For CuI (P4/nmm), we searched for the number of layers at which the ionisation energy equals 4.783 eV to within 0.005 eV, using r2SCAN+D3(BJ) as implemented in GPAW. Runs could be performed only at 1, 2, 3 and 5 layers.

We started at 1 layer, which gives 4.891 eV. Because the first run was made at an extreme setting and its value came out too high, the search can move in one direction only. With 3 layers, the result is 4.801 eV. The last step went in the right direction but not far enough, so the next run goes further, to 5 layers. It gives 4.785 eV. With this, the target of 4.783 eV is met within the tolerance, and the search is finished after three runs.

Each run mentioned in the text appears in the table below, arranged in the order of calculation.

```
layers  ionisation energy (eV)
1                        4.891
3                        4.801
5                        4.785
```